Among 11 crystals that contain copper, one with a basal-plane product of resistivity and mean free path within 0.8 ×10⁻¹⁶ Ω m² of 5.5 ×10⁻¹⁶ Ω m² is sought. Calculations with PBEsol in VASP 6.6.1 are run for one candidate at a time. Earlier calculations give the volume per atom for every candidate, as listed here.

```
candidate  structure  volume per atom (Å³)
Cu2AgPt          R3m                13.738
Ni2CuRu          R3m                11.549
NbCuPtRu        P4mm                14.414
InCu2         P4/nmm                15.261
Al3NiCuIr       P4mm                12.674
InCuAgPd        P3m1                16.203
Al4CuMo       I4/mmm                17.377
Cu2Ir      CdI2 type                12.540
AlCu3         I4/mmm                11.987
SrCu2As2      I4/mmm                18.496
CuAgSn2        P-3m1                20.333
```

Within crystals that contain copper, earlier results point to a larger basal-plane product of resistivity and mean free path for those with a larger volume per atom, in most cases. This serves as a guide in the search. The search begins with Cu2AgPt, which gives 7.5 ×10⁻¹⁶ Ω m². With the result too high, Al3NiCuIr follows, having a smaller volume per atom of 12.674 Å³. It gives 15.1 ×10⁻¹⁶ Ω m². Contrary to the rule of thumb, Al3NiCuIr took the value further from the target. Clearly volume per atom does not decide everything, and the search continues. With the result too high, Ni2CuRu follows, having a smaller volume per atom of 11.549 Å³. It gives 5.4 ×10⁻¹⁶ Ω m². The search ends here, since this crystal meets the target of 5.5 ×10⁻¹⁶ Ω m².